Task: find the pressure that gives SiC (P6_3mc) a lattice parameter a of 3.03 Å, within 0.01 Å. The answer comes from MACE-MPA-0 calculations done in MACE 0.3.16. Runs can only be done at 0, 5, 10 and 15 GPa.

The search starts at 0 GPa. The result is 3.11 Å. So far the result is too high. It is known that pressure usually shortens the lattice parameters. This points to 5 GPa as the next setting, which gives 3.08 Å.

Drawing a straight line through the last two results puts the target near 13.3 GPa. The next run is at 15 GPa, the nearest setting available, and gives 3.04 Å. That meets the target within the tolerance, so the search finishes with three runs.